Which of 12 crystals that contain lanthanum has a formation energy of -0.974 eV/atom, within 0.100 eV/atom? We calculate the formation energy one candidate at a time with PBEsol in VASP. The mean atomic mass is already known for each candidate and is listed below.

\begin{tabular}{lr}
\hline
candidate & mean atomic mass (u) \\
\hline
LaYO3 (P3m1) & 55.2 \\
Rb3La2P3 (R-3m) & 78.4 \\
LaAl7N8 (P4/mmm) & 27.5 \\
LaH2 (rutile) & 47.0 \\
La2TiSnO6 (R-3) & 54.0 \\
LaAg2PS4 (C2/m) & 64.2 \\
LaCoPb2 (Cmcm) & 153.1 \\
LaYGa2S6 (P4/mmm) & 56.0 \\
La2Ga3In9 (Cm) & 108.6 \\
LaAlS3 (R-3c) & 52.4 \\
La2Al3Ga3Pd4 (P6/mmm) & 82.8 \\
KLaNbRuO6 (F-43m) & 46.8 \\
\hline
\end{tabular}

In earlier results for crystals that contain lanthanum, candidates with a higher mean atomic mass were mostly those with a higher formation energy. This informs which one we try next.

1. Our first calculation, for LaH2, yields -0.416 eV/atom.
2. To bring the value down, the search moves to a lower mean atomic mass and takes LaAl7N8 (27.5 u), which gives -1.040 eV/atom.

The search ends here, since this crystal is the one that matches -0.974 eV/atom.